### Which strain along [001] under uniaxial stress gives B4AsP3 (I-42m) the right minimum direct gap

Here we're looking for the strain along [001] under uniaxial stress that gives B4AsP3 (I-42m) a minimum direct gap of 1.770 eV, within 0.040 eV. The calculations are done with GLLB-SC in GPAW. All structures had already been relaxed with PBEsol before these calculations. Keep in mind that the choices are -3, -2, -1 and 0 %. We can't do a run at any other setting.

The first run, at 0 %, gives 1.886 eV. Too high on the first try, and that was at the end of the range, so there is nothing further in that direction. We go to -1 %, which comes out at 1.692 eV. So the search ends without a match. The settings -1 % and 0 % sit next to each other and bracket 1.770 eV, yet both miss the tolerance. The best we have is -1 % with 1.692 eV, and interpolating linearly puts the target at roughly -0.6 %.